The volume per atom of Zn3HgTe2Se2 (Pmm2) should reach 27.402 Å³ within 0.020 Å³. The biaxial strain in the (001) plane is varied to find the point. Method: r2SCAN, program: VASP 6.6.1. The available settings are -1, -0.5, 0, +0.5 and +1 %. No others can be run.

The first run is at +0.5 %. It gives 27.287 Å³. Stretching a crystal usually gives it more volume. The value so far is too low. So +1 % is tried next. It gives 27.392 Å³. The target was 27.402 Å³. This result is within the tolerance. No further runs are needed.